The aim is to find, among 10 crystals of space group Im-3m, a crystal whose transverse speed of sound is 1.6 km/s within 0.1 km/s. Each candidate is calculated in turn with MACE-MPA-0 in MACE.

Each candidate comes with a known mean atomic mass:

| candidate | mean atomic mass (u) |
|---|---|
| V7Rh | 57.4 |
| Ti4Al6Co7 | 45.1 |
| Fe4Co3Ni | 57.4 |
| Mn3FeRu12 | 89.6 |
| MoTe3O12 | 41.9 |
| Hf4Ni7Ge6 | 91.8 |
| Re3MoO12 | 52.9 |
| V7Ru | 57.2 |
| Ta4Co7Ge6 | 92.5 |
| Ca3Cd8 | 92.7 |

For crystals of space group Im-3m, earlier results show that the transverse speed of sound is mostly lower when the mean atomic mass is higher, so the next candidate is chosen with that in mind.

The first candidate is Mn3FeRu12, and its transverse speed of sound comes out as 3.7 km/s.

That is too high, so a crystal with a higher mean atomic mass comes next: Ca3Cd8, with 92.7 u. It gives 1.6 km/s.

It is therefore the crystal that was sought, and no further candidates need checking.